# Search over biaxial strain in the (0001) plane for a chosen volume per atom of Ba4Ta2O9 (P6_3/m)

This search looks for the biaxial strain in the (0001) plane at which the volume per atom of Ba4Ta2O9 (P6_3/m) equals 17.70 Å³ within 0.04 Å³. Each run is a PBEsol calculation in the unnamed code. The workflow only runs at a fixed set of settings, so I can choose among -2.4, -1.2, 0, +1.2 and +2.4 % and no other values.

I start at 0 %, which gives 17.36 Å³. So far the result has been too low. Stretching a crystal usually gives it more volume, which is why I chose +2.4 % for the next run. The result was 17.71 Å³. That is within the tolerance, so the search stops here.